### Screening crystals with the zinc-blende structure for a target bulk modulus

To find which of 9 crystals with the zinc-blende structure came to a bulk modulus of 118 GPa, within 1 GPa, candidates were calculated singly in UPET with PET-OMAD-S. The mean nearest-neighbour distance of each candidate, known from earlier calculations, was as follows.

```
candidate  mean nearest-neighbour distance (Å)
InAs                                      2.64
CdS                                       2.52
PdTe                                      2.59
CdSe                                      2.63
MgO                                       1.98
AlAs                                      2.46
HgS                                       2.54
CdTe                                      2.81
GaSb                                      2.65
```

The search was guided by a trend seen earlier for crystals with the zinc-blende structure: where the mean nearest-neighbour distance was larger, the bulk modulus was mostly lower. The first candidate was PdTe, whose bulk modulus came out as 83 GPa. The result was too low, so a crystal with a smaller mean nearest-neighbour distance was taken next: AlAs, whose mean nearest-neighbour distance is 2.46 Å. It gave 67 GPa. AlAs went against the expected trend, moving away from the target, which showed that more than the mean nearest-neighbour distance mattered. A candidate with a smaller mean nearest-neighbour distance was needed because the result was too low. MgO, with 1.98 Å, gave 118 GPa. This crystal matched the target of 118 GPa, and the search was ended after three runs.